### Searching crystals that contain rhenium for a chosen formation energy

In this example we search among 10 crystals that contain rhenium. The goal is a formation energy of -1.82 eV/atom, within 0.10 eV/atom. We run PBEsol calculations in Quantum ESPRESSO, one candidate after another.

Earlier calculations give the mean nearest-neighbour distance of each candidate. The table below lists these values.

```json
[
  {"candidate": "TiTaRe2", "structure": "Pmmm", "mean nearest-neighbour distance (Å)": 2.6796},
  {"candidate": "VRe", "structure": "CsCl type", "mean nearest-neighbour distance (Å)": 2.6019},
  {"candidate": "YTaZnRe", "structure": "F-43m", "mean nearest-neighbour distance (Å)": 2.8449},
  {"candidate": "Re3MoO12", "structure": "P4/mmm", "mean nearest-neighbour distance (Å)": 1.8697},
  {"candidate": "Li2IrReO6", "structure": "R3", "mean nearest-neighbour distance (Å)": 1.9126},
  {"candidate": "GaAuRe2", "structure": "P4/mmm", "mean nearest-neighbour distance (Å)": 2.6333},
  {"candidate": "Ba2LiReO6", "structure": "Fm-3m", "mean nearest-neighbour distance (Å)": 2.1068},
  {"candidate": "Mg4GaRe", "structure": "F-43m", "mean nearest-neighbour distance (Å)": 2.8051},
  {"candidate": "ReWMoO9", "structure": "P2/m", "mean nearest-neighbour distance (Å)": 1.8766},
  {"candidate": "LaReBiSb", "structure": "I4/mmm", "mean nearest-neighbour distance (Å)": 2.9801}
]
```

We can use earlier results for crystals that contain rhenium. In these, a larger mean nearest-neighbour distance usually comes with a higher formation energy. So the mean nearest-neighbour distance helps us choose.

Our first choice is GaAuRe2. For it we obtain 0.47 eV/atom. The value lies above the target. The next candidate should have a smaller mean nearest-neighbour distance. Re3MoO12 has 1.8697 Å, and it gives -1.80 eV/atom. Here we have found the crystal we were looking for. No more candidates need checking.